**Screening of crystals of space group P4/mmm by elastic constant C13**

Calculations with SevenNet-l3i5 in SevenNet 0.13.0 were performed for one candidate at a time, in order to identify among 16 crystals of space group P4/mmm one whose elastic constant C13 is 90.3 GPa, within 4.0 GPa.

Earlier calculations have provided the volume per atom for each candidate. These values are given below.

| candidate | volume per atom (Å³) |
|---|---|
| Mn3Co2Ni | 12.11 |
| La2ZnSiO6 | 11.53 |
| Ba2NbFeO6 | 14.01 |
| SrHf2SnO6 | 14.21 |
| Zn4Te2SeS | 21.35 |
| BaHf2PbO6 | 14.61 |
| MnFe6Co | 11.44 |
| Ba3Ti2TaO9 | 13.60 |
| BaZrAl2O6 | 10.77 |
| TiSnPb2O6 | 13.29 |
| Sr2ZrSnO6 | 14.36 |
| LaTa2TlO7 | 15.74 |
| NbSeF2 | 21.50 |
| BaHfAl2O6 | 10.63 |
| Co2NiCu3 | 11.39 |
| FeCu3 | 11.95 |

Earlier results for crystals of space group P4/mmm show that those with a larger volume per atom mostly have a lower elastic constant C13. This relation was used to guide the choice of candidates.

The calculation for MnFe6Co, taken first, gave 110.2 GPa. The target having been exceeded, TiSnPb2O6 was chosen for its larger volume per atom of 13.29 Å³. Its calculation gave 98.6 GPa. A straight line through the last two results indicates a volume per atom near 14.61 Å³. Among those left, BaHf2PbO6 (14.61 Å³) is nearest and gave 85.2 GPa. Drawing a straight line through the last two results gives a volume per atom of about 14.11 Å³. Calculation of Ba2NbFeO6, the nearest remaining candidate at 14.01 Å³, yielded 89.0 GPa. This crystal is thus the one that was looked for, and no further candidates were calculated.